Target density of SiPb4C3 (P3m1) reached through the pressure

Calculations with rev-vdW-DF2 in Quantum ESPRESSO 7.5 are used to find the pressure at which SiPb4C3 (P3m1) has a density of 9.394 g/cm³, to within 0.050 g/cm³. Calculations are available for 0, 2, 4 and 6 GPa only.

A first run at 0 GPa gives 8.764 g/cm³. It is known that pressure raises the density. As the current value is too low, 2 GPa is run next and gives 9.135 g/cm³. From the last two runs, a straight line suggests about 3.4 GPa. The closest setting available is 4 GPa, which yields 9.427 g/cm³. With this, the tolerance is satisfied. In total, three runs were made.